We look for a crystal among 11 crystals of space group P3m1 whose minimum optical phonon frequency is 86.43 cm⁻¹, to within 2.00 cm⁻¹. Candidates are calculated one by one with PET-OMAD-S in UPET. The table below lists the bulk modulus of each candidate, taken from earlier calculations.

| candidate | bulk modulus (GPa) |
|---|---|
| ZnHgS2 | 64.9 |
| Sc2InN3 | 138.7 |
| Si3Ge4Pb | 63.6 |
| BaSrHgP2 | 42.8 |
| Al3GaP2N2 | 109.4 |
| AlGa3SbAs3 | 59.3 |
| MgZn2Te3 | 43.0 |
| V3Al2WC2 | 177.5 |
| TaVWC3 | 317.1 |
| NbGaC2 | 155.0 |
| SiSn | 57.3 |

The choice is guided by what earlier results show for crystals of space group P3m1: where the bulk modulus is higher, the minimum optical phonon frequency is mostly higher as well.

For the first candidate, Si3Ge4Pb, the minimum optical phonon frequency comes out as 31.37 cm⁻¹. Since the value falls short of the target, TaVWC3 was taken next because of its higher bulk modulus of 317.1 GPa. The result is 85.23 cm⁻¹. That matches the target of 86.43 cm⁻¹, so this crystal is the one sought.